I want to find, among 10 crystals of three elements, one with a mean nearest-neighbour distance of 2.54 Å within 0.03 Å. Each candidate is calculated separately with PBE in GPAW 26.7.0.

Known in advance is the mean atomic mass of each candidate, as follows.

```
candidate     structure  mean atomic mass (u)
Ti7NbC4             R3m                    40
Al3Sb2As          I-4m2                    67
LiTlAg2          I4/mmm                   107
MgNiBi     half-Heusler                    97
Si3Ge3N8             C2                    30
HfTi3Si8           Imm2                    46
NiAu2Sn           F-43m                   143
NbMoAs4              Cm                    81
ZrCuSn2          P4/nmm                    98
Li2In3Ag3            Cm                    85
```

Earlier results for crystals of three elements show that those with a higher mean atomic mass mostly have a larger mean nearest-neighbour distance. I use this to choose the next candidate. I begin with MgNiBi and get a mean nearest-neighbour distance of 2.71 Å. The result is above the target. Next I try Li2In3Ag3, whose mean atomic mass is lower (85 u), and obtain 2.89 Å. The result for Li2In3Ag3 moved away from the target, against the rule of thumb. So the mean atomic mass is not all that counts, and I continue the search. To bring the value down I need a lower mean atomic mass, so I calculate Ti7NbC4 (40 u) and find 2.11 Å. A straight line through the last two results puts the target at a mean atomic mass of about 65 u. Of the crystals left, Al3Sb2As comes nearest (67 u), and it gives 2.60 Å. To bring the value down I need a lower mean atomic mass, so I calculate HfTi3Si8 (46 u) and find 2.52 Å. Answer: HfTi3Si8. Its value of 2.52 Å meets the target after five runs.